Which biaxial strain in the (0001) plane gives SnC (R3m) a density of 6.888 g/cm³, within 0.030 g/cm³? Runs with PET-OMAD-S in UPET 0.3.1 settle it. Calculations can be done at -3.6, -2.4, -1.2 and 0 % and at no other setting.

The first run, at -1.2 %, gives 6.939 g/cm³.

So far the result is too high. Because stretching a crystal usually lowers its density, the search moves to 0 %, which gives 6.809 g/cm³.

No available setting reaches 6.888 g/cm³ within the tolerance. The results for -1.2 % and 0 %, which are neighbours, enclose it. Of these, -1.2 % is closer, giving 6.939 g/cm³. Drawing a straight line between them, the target is met near -0.7 %.